To locate the biaxial strain in the (001) plane that brings the volume per atom of InCu7O4 (C2/m) to 14.824 Å³ (tolerance 0.006 Å³), we carried out a series of PBE calculations with VASP 6.6.1. Calculations are available only at the following settings: -1, -0.5, 0, +0.5 and +1 %.

The search started at +1 % with a result of 14.850 Å³. Because stretching a crystal usually gives it more volume, a value that is too high indicates on which side the target lies. The next run was therefore made at 0 % and yielded 14.796 Å³. A straight line through the last two runs reaches the target at about +0.52 %. The nearest available setting, +0.5 %, gives 14.822 Å³. With the target of 14.824 Å³ reproduced within the tolerance, the search is complete.